# Finding the biaxial strain in the (001) plane that gives ZrHfTi2Si4 (Pm) a wanted density

For ZrHfTi2Si4 (Pm), we look for the biaxial strain in the (001) plane that brings the density to 6.07 g/cm³, within 0.01 g/cm³. Each setting is calculated with SevenNet-0, using SevenNet. The available settings are 0, +1.2, +2.4 and +3.6 %. Runs at other values are not possible.

A first calculation at 0 % gives 6.09 g/cm³. Current value: too high. Because stretching a crystal usually lowers its density, the search moves toward +2.4 %. Result: 5.97 g/cm³. Between 0 % and +2.4 % the value passes the target, so the next setting is +1.2 %. The result is 6.03 g/cm³. Since 0 % and +1.2 % are adjacent settings and the target 6.07 g/cm³ lies between their results, the search cannot go further. Neither result is within the tolerance. The closer is 0 %, giving 6.09 g/cm³. A linear estimate between the two places the target at roughly +0.4 %.